Finding a crystal of chosen surface energy among films with (11-20) faces that contain phosphorus

Calculations with LDA in VASP 6.6.1 are run on one candidate at a time to find which of 9 films with (11-20) faces that contain phosphorus has a surface energy of 0.72 J/m², within 0.02 J/m². For each candidate, the mean nearest-neighbour distance from earlier calculations is as follows.

```
candidate          crystal structure   film  mean nearest-neighbour distance (Å)
MoP(11-20)                   WC type  8.0 Å                                2.391
Ga2SbP(11-20)                    R3m  6.1 Å                                2.402
Al2AsP(11-20)                   P3m1  5.9 Å                                2.349
AlGa4As3P2(11-20)                R3m  7.8 Å                                2.365
In2SbP(11-20)                   P3m1  6.5 Å                                2.580
AlIn4As2P3(11-20)                R3m  8.2 Å                                2.477
NaSnP(11-20)                  P6_3mc  3.8 Å                                2.566
Al5AsP4(11-20)                   R3m  5.8 Å                                2.340
Al5SbAs3P(11-20)                 R3m  6.0 Å                                2.425
```

For films with (11-20) faces that contain phosphorus, earlier data link a larger mean nearest-neighbour distance to a lower surface energy in most cases, and this steers the selection.

The first candidate is Al5AsP4(11-20), with a surface energy of 1.09 J/m². As the value is above the target, Ga2SbP(11-20) is chosen next for its larger mean nearest-neighbour distance of 2.402 Å. It yields 0.72 J/m². This crystal is the one sought, and the search ends.